The question is which of 13 crystals of two elements has a longitudinal speed of sound of 4.427 km/s to within 0.100 km/s. The longitudinal speed of sound is obtained candidate by candidate from r2SCAN calculations in VASP. For reference, the table lists the mean nearest-neighbour distance of each candidate, taken from earlier calculations.

```
candidate             mean nearest-neighbour distance (Å)
FePd3 (Cu3Au type)                                 2.7314
EuO (rock salt)                                    2.5184
HfB2 (P6/mmm)                                      2.0424
TaW (CsCl type)                                    2.7975
V2Sn (I4/mmm)                                      2.6441
SiSn (rock salt)                                   2.8085
AlN (P4_2/mnm)                                     1.8622
Al2Pd (antifluorite)                               2.5548
CdAu (WC type)                                     2.8954
HfCu (CsCl type)                                   2.7821
MgSe (zinc blende)                                 2.5716
SiGe (NiAs type)                                   2.6169
TiPd3 (Cu3Au type)                                 2.7554
```

Since earlier results for crystals of two elements show that a larger mean nearest-neighbour distance mostly comes with a lower longitudinal speed of sound, we choose the next candidate with this in mind.

For the first candidate, MgSe, the calculation gives 4.770 km/s. The value is too high. A larger mean nearest-neighbour distance should help, so we take V2Sn, whose mean nearest-neighbour distance is 2.6441 Å, and obtain 5.821 km/s. Contrary to the rule of thumb, V2Sn takes us further from the target. The mean nearest-neighbour distance evidently does not decide everything, and we go on from here. Since the result is above the target, we turn to a crystal with a larger mean nearest-neighbour distance, namely SiSn (2.8085 Å). It gives 4.487 km/s. This is the crystal we were looking for, so the search ends here after three runs.